We want to know at which pressure the volume per atom of TiMoSiC (R3m) reaches 12.641 Å³, within 0.020 Å³. We answer this with PET-OMat-S calculations in UPET. Runs are available at 0, 1.5, 3 and 6 GPa and at no other settings.

The first run, at 0 GPa, gives 13.046 Å³. The value obtained so far is too high. Since pressure lowers the volume per atom, the next run uses 3 GPa, which gives 12.829 Å³. Fitting a straight line through the last two runs, we expect the target near 5.6 GPa. The closest setting available is 6 GPa, and there the result is 12.631 Å³. The result is close enough to the target of 12.641 Å³, and no further runs are needed.